We are looking for a crystal among 10 crystals of four elements whose minimum direct gap is 2.6 eV to within 0.1 eV. The minimum direct gap is calculated for one candidate after another, using HSEsol in VASP 6.6.1. Keep in mind that a different method, PBE+D3(BJ), was used to relax the crystal structures before these calculations were done.

For each candidate we already know the mean atomic mass, as the following table shows.

```
candidate,mean atomic mass (u)
TiSn2Se2S4 (P-3m1),63
ZrTiN2Cl2 (P2/m),40
Al4Te2SeS (P3m1),59
AgSbBr2F2 (Pmn2_1),71
ZrPtSe2S2 (Pm),85
Bi3SbTe4Se2 (Cm),142
CuBiSbCl (P3m1),107
MgZnSn2O4 (P4/nmm),49
ZrHfI2N2 (R3m),92
HgPbTeSe (P6_3mc),154
```

Earlier results for crystals of four elements show that those with a higher mean atomic mass mostly have a smaller minimum direct gap. We used this to guide our choice of candidates.

First we calculate CuBiSbCl, which gives 1.4 eV. That is too low. The next candidate should have a lower mean atomic mass, so we choose MgZnSn2O4, with 49 u, and obtain 2.2 eV. This is too low, so we next take a crystal with a lower mean atomic mass: ZrTiN2Cl2, whose mean atomic mass is 40 u. It gives 2.6 eV. That matches the target of 2.6 eV, and so this crystal is the one sought. The search took three runs in total.